The shear strain between [0001] and [11-20] giving a band gap of 2.154 eV ± 0.004 eV for Al4C3 (R-3m) is sought. Runs are made with HSE06 in VASP. Calculations can be carried out at 0, +1.12, +2.25 and +3.38 % and at no other settings.

Run 1, at 0 %: 2.178 eV. Since the first run, at the outermost setting, came out too high, the search is confined to the settings on one side of it. The next run, at +1.12 %, gave 2.155 eV. At +1.12 %, 2.155 eV lies within the tolerance. The search ends after two runs.